Density as a selection criterion for crystals of space group P4/mmm

The task is to find, among 10 crystals of space group P4/mmm, one with a density of 4.61 g/cm³ to within 0.20 g/cm³. Candidates are calculated one by one with BLYP in VASP 6.6.1.

Each candidate's mean atomic mass, known beforehand, is given in the table below.

```
candidate,mean atomic mass (u)
SrZr2PbO6,57.33
Zr2CN,52.12
TiNbAl2,48.68
TiSnPb2O6,67.70
TaNbCN,74.97
SrCaZr2O6,40.61
Ti3Cu2W,75.76
TaMo5,110.12
TiGe2SnO6,40.78
Sr2TiSnO6,43.78
```

The choice is guided by earlier results for crystals of space group P4/mmm, in which a higher mean atomic mass is mostly accompanied by a higher density.

The first candidate is Zr2CN, with a density of 6.64 g/cm³. With the result above the target, SrCaZr2O6 follows, having a mean atomic mass of 40.61 u, which is lower. Its result is 4.58 g/cm³. With the target of 4.61 g/cm³ met within the tolerance, the search ends here, after two runs, with this crystal.